# Selecting from crystals that contain gold by basal-plane Drude plasma energy

Among 11 crystals that contain gold, a crystal with a basal-plane Drude plasma energy of 7.2 eV, within 0.1 eV, is sought. The candidates are calculated individually with PBEsol in VASP 6.6.1. Values of the Fermi velocity, known from earlier calculations, are listed for all candidates below.

```
candidate	structure	mean Fermi velocity (×10⁵ m/s)
InCu2Au	P-3m1	9.22
AuPt3	I4/mmm	3.19
InAg2Au	P-3m1	10.40
AuRu	WC type	3.27
AgAu3	P-3m1	12.61
InCuAu2	P4/mmm	11.87
InCuAuSn	P3m1	10.68
GaAuPdSb	P3m1	8.47
Ag3Au	I4/mmm	12.91
TiAu2	I4/mmm	2.05
InAuPdSb	P3m1	8.45
```

For crystals that contain gold, previous results indicate that the basal-plane Drude plasma energy is mostly higher where the Fermi velocity is higher. The choice of candidates is guided accordingly.

The search starts with GaAuPdSb, and the result is 6.5 eV. The value lies below the target. Moving to a higher Fermi velocity, the next choice is InAg2Au (Fermi velocity: 10.40 ×10⁵ m/s), with the result 8.3 eV. A straight line through the last two results puts the target at a Fermi velocity of about 9.22 ×10⁵ m/s. Of the remaining candidates, InCu2Au comes closest (9.22 ×10⁵ m/s), and it gives 8.1 eV. For the target of 7.2 eV, the Fermi velocity should lie between 8.47 ×10⁵ m/s and 9.22 ×10⁵ m/s, according to the results obtained and the rule applied throughout the search. No untried candidate falls within that window, and the search therefore ends here without a result. The closest value, 6.5 eV, was found for GaAuPdSb.